Calculations with PBE in the unnamed plane-wave code are made, candidate by candidate, to find which of 10 crystals of space group I-42m that contain arsenic reaches a band gap of 0.5 eV within 0.1 eV. Listed below is the volume per atom of every candidate, as known from earlier calculations.

```
candidate,volume per atom (Å³)
GaIn3As4,28.0
Ga3BAs4,20.8
GaAl3As4,23.6
Ga4As3P,22.8
Ga3InAs4,25.1
In4SbAs3,31.2
Ga4Sb3As,28.3
Ga3AlAs4,23.6
AlIn3As4,27.9
Al3InAs4,24.8
```

Among crystals of space group I-42m that contain arsenic, a larger volume per atom has mostly gone with a smaller band gap in earlier results. The choice of candidate is guided by this.

The first candidate is Ga3InAs4, with a calculated band gap of 0.0 eV.

As the last value lies below the target, Ga4As3P, with a smaller volume per atom of 22.8 Å³, follows. It yields 0.5 eV.

This is the crystal that was looked for. The search is concluded after two runs.